Using SevenNet-0 in SevenNet 0.13.0, we seek the biaxial strain in the (001) plane for which the density of LaYTa2O8 (C2) comes to 7.31 g/cm³, allowing a tolerance of 0.01 g/cm³. Runs were possible at -0.75, 0, +0.75 and +1.5 % and at no other settings, which limits the question to these points.

The first run, at 0 %, gives 7.43 g/cm³.

The value so far was too high. Because stretching a crystal usually lowers its density, the next run used +0.75 %, which gave 7.37 g/cm³.

Drawing a straight line through the last two results places the target near +1.50 %. The run at +1.5 %, the nearest possible setting, gives 7.31 g/cm³.

The value is therefore acceptable, and the search concludes after three runs in total.

For reference, the runs discussed so far are gathered below in the sequence in which they were performed.

```
strain (%)  density (g/cm³)
0                      7.43
0.75                   7.37
1.5                    7.31
```